Below, the biaxial strain in the (0001) plane is varied for AlIn5N6 (P3m1) until its in-plane stress lies within 0.40 GPa of −4.10 GPa. The calculations were done in SIESTA with PBEsol+D3. Keep in mind that runs exist for -1.5, -0.75, +0.75 and +1.5 % only.

A first calculation at −0.75 % yields −1.86 GPa.

The value so far is too high. Since more stretching needs more tensile stress, the next run moves to −1.5 %, which gives −3.83 GPa. This is within the tolerance, so the search stops here.